We want the biaxial strain in the (100) plane that brings the volume per atom of YScSi2O7 (C2) to 12.112 Å³, give or take 0.020 Å³. Calculations with PET-OMAD-S, run in UPET, are used to find it. We can run at -0.8, 0, +0.8 and +1.6 % and at no other settings.

A first calculation at +0.8 % comes out at 12.225 Å³.

Current result too high. Physically, stretching a crystal usually gives it more volume. That points towards −0.8 %, which returns 11.998 Å³.

Drawing a straight line through the last two points puts the target near 0.00 %. We run the nearest available setting, 0 %, and get 12.111 Å³.

This meets the target of 12.112 Å³ to within the tolerance, and the search ends.